Which biaxial strain in the (001) plane gives Al2GaInO6 (Cm) a mean nearest-neighbour distance of 1.889 Å? The tolerance is 0.001 Å. Runs with PBE in VASP 6.6.1 settle this. Each run must use one of the settings -1, 0, +1 and +2 %.

Starting at 0 % gives a value of 1.891 Å. The value so far is too high. It is known that stretching a crystal usually moves its atoms apart. The next setting is chosen on the side this points to. That setting is −1 %. It gives 1.889 Å. This lies within the tolerance, and the search ends.